# Finding a crystal with a set c-axis product of resistivity and mean free path among crystals that contain tantalum

Among 8 crystals that contain tantalum, we looked for a c-axis product of resistivity and mean free path of 15.0 ×10⁻¹⁶ Ω m² to within 0.5 ×10⁻¹⁶ Ω m², calculating one candidate at a time with r2SCAN in the unnamed plane-wave code. Earlier calculations had given the Fermi velocity for every candidate, as shown in the following table.

| candidate | structure | mean Fermi velocity (×10⁵ m/s) |
|---|---|---|
| TaNi | P4/nmm | 4.6 |
| TaPt | P4/nmm | 5.6 |
| TaRh | P4/nmm | 3.5 |
| TaPd | P4/nmm | 4.8 |
| TaPt | P4/mmm | 6.6 |
| TaIr | P4/mmm | 6.6 |
| TaAu | P4/mmm | 6.7 |
| TaRh | P4/mmm | 6.4 |

For crystals that contain tantalum, earlier results indicated that the c-axis product of resistivity and mean free path is mostly smaller where the Fermi velocity is higher. The choice was guided by this.

We started with TaRh (P4/mmm), which gave 6.2 ×10⁻¹⁶ Ω m².

The value was below the target. We moved to a lower Fermi velocity and took TaNi (4.6 ×10⁵ m/s), which gave 14.8 ×10⁻¹⁶ Ω m².

This crystal met 15.0 ×10⁻¹⁶ Ω m², which ended the search after two runs.